### Finding the share of Co replaced by Ir that sets the mean nearest-neighbour distance of AlCo (CsCl type)

Here the share of Co replaced by Ir is varied until the mean nearest-neighbour distance of AlCo (CsCl type) lies within 0.007 Å of 2.592 Å. Every run uses PBEsol and the program VASP 6.6.1. The settings at which a run can be made are 0, 33.3, 66.7 and 100 %, and none besides.

At 33.3 % the calculation gives 2.465 Å.

The result falls short of the target, and one run gives no sense of direction, so the next trial is at 100 %. It returns 2.590 Å. That result is close enough to the target of 2.592 Å, and the search ends after two runs.